Our task is to find, among 12 crystals that contain niobium, a crystal whose density of states near the Fermi level equals 0.382 states/eV per atom within 0.020 states/eV per atom. Calculations with WC in FLEUR MaX-R8.1 are carried out for one candidate at a time. It should be mentioned that the crystal structures had been relaxed with r2SCAN before these values were calculated.

The mean atomic mass of each candidate is already known and is listed below.

```json
[
  {"candidate": "Ta2Nb3C2N3", "structure": "Amm2", "mean atomic mass (u)": 70.7},
  {"candidate": "Nb3Sb2", "structure": "R-3m", "mean atomic mass (u)": 104.4},
  {"candidate": "ZrNb3N4", "structure": "Pmm2", "mean atomic mass (u)": 53.2},
  {"candidate": "Zr2NbN3", "structure": "P-6", "mean atomic mass (u)": 52.9},
  {"candidate": "TiNbAlC", "structure": "P-3m1", "mean atomic mass (u)": 44.9},
  {"candidate": "NbVCN", "structure": "R3m", "mean atomic mass (u)": 42.5},
  {"candidate": "Nb2GaC", "structure": "P6_3/mmc", "mean atomic mass (u)": 66.9},
  {"candidate": "NbVN2", "structure": "P-6m2", "mean atomic mass (u)": 43.0},
  {"candidate": "NbAlRu6", "structure": "P4/mmm", "mean atomic mass (u)": 90.8},
  {"candidate": "TiNbAl4", "structure": "Amm2", "mean atomic mass (u)": 41.5},
  {"candidate": "Ta2NbW2C5", "structure": "C2/m", "mean atomic mass (u)": 88.3},
  {"candidate": "NbCuRhRu", "structure": "P4mm", "mean atomic mass (u)": 90.1}
]
```

Among crystals that contain niobium, a higher mean atomic mass has mostly gone together with a higher density of states near the Fermi level in earlier results. We use this tendency to choose among the candidates.

1. We begin with Ta2NbW2C5, for which the calculation gives 0.406 states/eV per atom.
2. Too high a value calls for a lower mean atomic mass. The next candidate is Ta2Nb3C2N3, at 70.7 u, and it yields 0.495 states/eV per atom.
3. The result for Ta2Nb3C2N3 does not follow the expected tendency, moving away from the target. We conclude that the mean atomic mass is not all that counts and carry on. As the result is too high, we proceed to Nb2GaC, whose mean atomic mass of 66.9 u is lower. The calculation gives 0.441 states/eV per atom.
4. Since the value is too high, the next candidate should have a lower mean atomic mass. We choose ZrNb3N4 (53.2 u), which gives 0.371 states/eV per atom.

The value is within the tolerance of the target, and this crystal is the one sought.